**Search over share of S replaced by Se for a chosen lattice parameter a of NaLiS2 (P3m1)**

I want to know at which share of S replaced by Se the lattice parameter a of NaLiS2 (P3m1) reaches 4.470 Å, within 0.010 Å. I answer this with PBE calculations in Quantum ESPRESSO. The available runs cover 0, 25, 50, 75 and 100 % and nothing in between.

Starting at 0 %, I obtain 4.272 Å. My first run used a setting at one end of the available range, and the value came out too low. That left only the settings on one side. I ran 25 % next, and it gave 4.317 Å. I go further in the same direction, to 50 %, and obtain 4.372 Å. A straight line through the last two runs reaches the target at about 95 %. The nearest setting available is 100 %, which gives 4.472 Å. This result meets the target within the tolerance, and four runs were enough.